Using PBEsol in VASP 6.6.1, I searched for the pressure at which the lattice parameter c of V2GeSn (Pmmm) equals 4.48 Å, within a tolerance of 0.01 Å. Please keep in mind that the runs are restricted to 0, 4, 8 and 12 GPa.

The first run, at 4 GPa, gave 4.53 Å. With the result too high, I relied on the fact that pressure usually shortens the lattice parameters. That points towards 8 GPa, which gave 4.48 Å. As this is within the tolerance, no further runs were needed. The search took two runs in total.